### Tuning the mean nearest-neighbour distance of Mg3Zn3Al4N8 (C2) by strain along [010] under uniaxial stress

The aim is to find the strain along [010] under uniaxial stress at which Mg3Zn3Al4N8 (C2) has a mean nearest-neighbour distance of 1.9422 Å, within 0.0010 Å. Method: MACE-MPA-0 in MACE. Calculations can be done at -3, -1.5, 0, +1.5 and +3 % and at no other setting.

First run: 0 %, result 1.9518 Å. So far the result is too high. Because stretching a crystal usually moves its atoms apart, the search moves to -1.5 %, which gives 1.9452 Å.

Still short of the target after a step in the right direction. At -3 % the result is 1.9386 Å. The search ends without a match. The target of 1.9422 Å falls between the results for -3 % and -1.5 %, which are adjacent settings, and both miss the tolerance. -1.5 % comes closest at 1.9452 Å. Linear interpolation puts the target near -2.2 %.